### Identifying a crystal with a prescribed degree of spin polarisation near the Fermi level among crystals that contain vanadium

Which of 8 crystals that contain vanadium has a degree of spin polarisation near the Fermi level of 82.3 %, within a tolerance of 0.9 %? To answer this, the degree of spin polarisation near the Fermi level of individual candidates is calculated in turn with LDA in Quantum ESPRESSO. Structural relaxation had been carried out beforehand with r2SCAN, and the resulting structures were used without further change. The following table lists the known mean atomic mass of each candidate.

```
candidate,structure,mean atomic mass (u)
Ca2VO4,I4/mmm,28
ZrVN2,P4/mmm,43
Sr2VO4,I4/mmm,41
V3MoO6,R3,34
VPb2O4,I4/mmm,76
BaSrHfVO6,F-43m,55
BaSrZrVO6,F-43m,46
VO2,rutile,28
```

For crystals that contain vanadium, previous results suggest that the mean atomic mass and the degree of spin polarisation near the Fermi level tend to rise together: those with a higher mean atomic mass mostly have a higher degree of spin polarisation near the Fermi level. This serves as a guide in the present search.

As the first candidate, VPb2O4 is calculated, yielding a degree of spin polarisation near the Fermi level of 84.5 %.

Since the result exceeds the target, the next candidate is chosen with a lower mean atomic mass. This is BaSrHfVO6, with a mean atomic mass of 55 u, and its calculation yields 82.9 %.

With this result, the crystal sought has been found, the target of 82.3 % having been met after two runs.